In8As7P (I-42m): the biaxial strain in the (110) plane required for a given density

For In8As7P (I-42m), the biaxial strain in the (110) plane was sought at which the density equals 5.39 g/cm³, within 0.01 g/cm³. The answer was obtained from PBEsol calculations in VASP. The settings at which runs are possible are limited to -0.75, 0, +0.75 and +1.5 %.

At 0 %, the first run gave 5.49 g/cm³. The run so far gave a value that is too high, and stretching a crystal usually lowers its density. This points towards +0.75 %, which was run next and gave 5.44 g/cm³.

From a straight line through the last two runs, the target is expected at about +1.50 %. The closest available setting is +1.5 %, and it gave 5.38 g/cm³. With this result the target of 5.39 g/cm³ is reached within the tolerance, and the search was ended after three runs.

Below, each of the runs is listed in the order in which it was done.

| strain (%) | density (g/cm³) |
|---|---|
| 0 | 5.49 |
| 0.75 | 5.44 |
| 1.5 | 5.38 |